A target work function among films with (110) faces that contain cadmium

Which of 13 films with (110) faces that contain cadmium has a work function of 3.20 eV, to within 0.05 eV? The work function is calculated with PBEsol in VASP 6.6.1, one candidate at a time.

Values of mean nearest-neighbour distance for the candidates come from earlier calculations and are given below.

| candidate | crystal structure | film | mean nearest-neighbour distance (Å) |
|---|---|---|---|
| Mg2InCd(110) | – | 9 Å, Cd at the surface | 3.13 |
| SrCd(110) | CsCl type | 14.0 Å | 3.37 |
| CaLaCd2(110) | – | 11 Å, Ca at the surface | 3.22 |
| CdHgPt2Pb2(110) | – | 9 Å, Hg at the surface | 2.77 |
| CdSnSe2(110) | P4/mmm | 11.6 Å | 2.77 |
| Ca2CdHg(110) | – | 10 Å, Cd at the surface | 3.17 |
| CdPtPb(110) | half-Heusler | 9.2 Å | 2.76 |
| In4CdAu(110) | – | 9 Å, Cd at the surface | 2.87 |
| CaCd(110) | CsCl type | 10.7 Å | 3.19 |
| LiCdPtSn(110) | F-43m | 9.2 Å | 2.75 |
| CdO(110) | rock salt | 11.7 Å | 2.30 |
| Li3Cd(110) | Fm-3m | 7.0 Å | 2.75 |
| Sc2CdPd2Sb(110) | – | 9 Å, Cd at the surface | 2.66 |

Among films with (110) faces that contain cadmium, a larger mean nearest-neighbour distance has mostly gone with a smaller work function in earlier results. The search uses this as a guide, within films with (110) faces that contain cadmium.

CdO(110) is calculated first and gives 4.91 eV. Since the value is too high, Ca2CdHg(110) is chosen for its larger mean nearest-neighbour distance of 3.17 Å. Its result is 3.30 eV. On a linear estimate the target needs a mean nearest-neighbour distance of about 3.22 Å. Among the remaining candidates, CaLaCd2(110) is closest at 3.22 Å. Its result is 3.23 eV. Having found the crystal that meets the target, the search stops after three runs.